The question is at which share of Hf replaced by Ti the mean nearest-neighbour distance of ZrHf3O8 (P-42m) reaches 1.930 Å, within 0.005 Å. Calculations with SevenNet-l3i5 in SevenNet answer it. Runs are available only at the following settings: 0, 33.3, 66.7 and 100 %.

The search starts at 100 %. The value there is 1.917 Å. The first setting tried was the outermost one available. The value it produced was too low. Only one direction is left open. The next run uses 66.7 % and returns 1.930 Å. This is close enough to the target. No further runs are needed.